The target is a surface energy of 0.491 J/m², within 0.090 J/m². There are 10 films with (0001) faces to choose from. Each is calculated in turn with PBE in VASP. Earlier calculations give the mean nearest-neighbour distance of each candidate. The table lists these values.

```
candidate       crystal structure    film  mean nearest-neighbour distance (Å)
V2O3(0001)                   R-3c   9.6 Å                                1.901
SrCd2As2(0001)              P-3m1  22.0 Å                                2.824
Rb3Bi(0001)              P6_3/mmc  17.4 Å                                3.827
NiRe3(0001)              P6_3/mmc   8.7 Å                                2.590
AlCo2Si2(0001)              P-3m1  13.9 Å                                2.313
VAlBi(0001)                P3_112   4.8 Å                                2.562
SrCd2P2(0001)               P-3m1  14.6 Å                                2.727
Si3N4(0001)                P6_3/m   7.3 Å                                1.686
Al2O3(0001)                  R-3c  10.9 Å                                1.819
NaMo3S3(0001)              P6_3/m   6.6 Å                                2.508
```

We choose candidates using a trend in earlier results for films with (0001) faces. In these, the surface energy is mostly lower when the mean nearest-neighbour distance is larger.

We start with SrCd2As2(0001), which gives 0.391 J/m². Since the value is too low, we move to a smaller mean nearest-neighbour distance. The candidate is SrCd2P2(0001) (2.727 Å), which gives 0.419 J/m². The result is close enough to the target of 0.491 J/m². This crystal is the answer, found after two runs.